Searching crystals that contain manganese for a crystal with the minimum optical phonon frequency I need

The question is which of 12 crystals that contain manganese has a minimum optical phonon frequency of 49.33 cm⁻¹, within 5.00 cm⁻¹. The minimum optical phonon frequency is calculated for one candidate at a time with PET-OMat-S in UPET 0.3.1.

For each candidate, the bulk modulus is known from previous calculations and is shown below.

| candidate | structure | bulk modulus (GPa) |
|---|---|---|
| MnPtTe2 | Imm2 | 69.74 |
| MnFe3Co2 | P4/mmm | 192.67 |
| MnCoNi6 | Pmm2 | 154.87 |
| MnRu3O8 | C2/m | 192.58 |
| MnWB2 | Amm2 | 276.31 |
| Mn6GaSn | P-6m2 | 79.74 |
| MnFeCoPd | Pmmm | 160.47 |
| Mn5Ni2Pt3 | P4/mmm | 147.40 |
| Li6MnCoN4 | I222 | 91.38 |
| MnFeNi2 | P4/mmm | 84.36 |
| MnCuB8 | C2/m | 216.79 |
| Mn3Co3Si2 | P-4m2 | 126.84 |

For crystals that contain manganese, earlier results show that the minimum optical phonon frequency is mostly higher where the bulk modulus is higher, so the search follows that trend.

Starting with MnCuB8, the calculation gives 122.51 cm⁻¹. That is too high, so the next candidate should have a bulk modulus that is lower: Mn3Co3Si2, with 126.84 GPa. It gives 119.75 cm⁻¹. As the result lies above the target, the search continues with MnPtTe2, where the bulk modulus is lower at 69.74 GPa, and obtains 44.79 cm⁻¹. This is the crystal we were looking for, so the search stops here.